## Strain along [100] under uniaxial stress required for a target volume per atom in MgZnO2 (C2/m)

The question addressed is at which strain along [100] under uniaxial stress the volume per atom of MgZnO2 (C2/m) comes to 9.48 Å³, within 0.01 Å³. It is answered with PBEsol calculations in Quantum ESPRESSO 7.5. Runs are possible only at the following settings: -3.6, -2.4, -1.2 and 0 %.

At −2.4 %, a value of 9.42 Å³ is obtained in the first run.

The value obtained so far is too low. Since stretching a crystal usually gives it more volume, −1.2 % was run next, and 9.48 Å³ was obtained.

This is within the tolerance, and the search ends after two runs.